Target: an electron affinity of 4.47 eV ± 0.03 eV. Candidates: 14 films that contain mercury. Method: HSE06, VASP, one candidate per run. The crystal structures had been relaxed beforehand with PBE.

The band gap of each candidate is known from earlier calculations and is listed below.

```
candidate,crystal structure,film,band gap (eV)
HgSe(110),zinc blende,6.7 Å,1.4
Cu2HgI4(101),I-42m,5.6 Å,2.4
HgZnTe2(11-20),R3m,11.3 Å,1.5
Zn2Hg2TeSe2S(11-20),R3m,10.7 Å,1.6
Hg2As3I(001),C2/c,4.2 Å,2.0
HgTe(110),zinc blende,11.8 Å,0.9
HgCdTe2(11-20),R3m,9.4 Å,1.5
CdHgSeS(11-20),R3m,4.3 Å,2.4
CdHgTeS(11-20),P3m1,8.9 Å,1.8
MgHg2Te2Se(100),I-4m2,6.9 Å,1.5
ZnHgTeSe(11-20),R3m,6.6 Å,1.9
ZnHgSeS(11-20),P3m1,6.2 Å,2.5
CdHgTeSe(11-20),R3m,4.6 Å,2.3
CdHgS2(11-20),R3m,4.2 Å,2.5
```

Within films that contain mercury, the band gap and the electron affinity have so far tended to move in opposite directions, those with a larger band gap mostly having a smaller electron affinity. This informs the selection.

The calculation of CdHgSeS(11-20), as first candidate, yields 3.83 eV. This is too low, so a crystal with a smaller band gap is taken next: HgSe(110), with 1.4 eV. It gives 4.49 eV. That identifies the crystal in question, and the search stops here.